# How the biaxial strain in the (001) plane is chosen to give Li2CdSnS4 (Pmn2_1) a wanted band gap

A value of the biaxial strain in the (001) plane is looked for at which the band gap of Li2CdSnS4 (Pmn2_1) lies within 0.020 eV of 1.627 eV. The calculations are done in VASP with LDA. A different method, PBEsol, had been used to relax the crystal structures before these calculations were made. It should be kept in mind that runs are possible at 0, +1.2, +2.4 and +3.6 % and at no other settings.

To begin with, a calculation is made at 0 %. It gives 1.842 eV.

A value that is too high was found at the first setting, which lies at the edge of the available range. All remaining candidates are on one side of it. +1.2 % is therefore chosen, and the result is 1.761 eV.

A linear estimate from the last two runs puts the target at about +3.2 %. Since the nearest setting that can be used is +3.6 %, the next run is made there. It gives 1.523 eV.

From the last two runs, a straight line gives about +2.6 % for the target. The closest available setting, +2.4 %, is chosen, and 1.641 eV is found.

The result is close enough to the target, 1.627 eV, and no further runs are needed. In total, four runs were made.